Goal: which of 9 crystals that contain manganese has an effective hole mass of 2.8 mₑ, within 0.1 mₑ? Effective hole mass calculated one candidate at a time, with PBE in Quantum ESPRESSO. Each candidate already has a calculated band gap. The values are below.

| candidate | band gap (eV) |
|---|---|
| MgMn2O4 (Fddd) | 1.1 |
| MgMnSe2 (P-3m1) | 0.4 |
| MnCdS2 (Pmn2_1) | 0.5 |
| CaLi3MnN3 (R-3) | 0.9 |
| CaLi3MnP3 (R-3) | 0.5 |
| CaLi3MnAs3 (R-3) | 0.3 |
| MgMnTe2 (Pmn2_1) | 0.6 |
| SrMn2O4 (Fddd) | 1.8 |
| Mn2SO (R-3m) | 0.5 |

Earlier results on crystals that contain manganese: band gap and effective hole mass mostly rise together. A larger band gap usually means a larger effective hole mass. This guides which candidate to try.

1. MgMnSe2 first. Result: 0.4 mₑ.
2. Under target, so larger band gap next. Candidate MgMn2O4, band gap 1.1 eV. Result: 3.5 mₑ.
3. Linear estimate: band gap near 0.9 eV. Nearest remaining candidate is CaLi3MnN3, at 0.9 eV. Got 2.8 mₑ.

So this crystal meets the target of 2.8 mₑ. Search finished after three runs.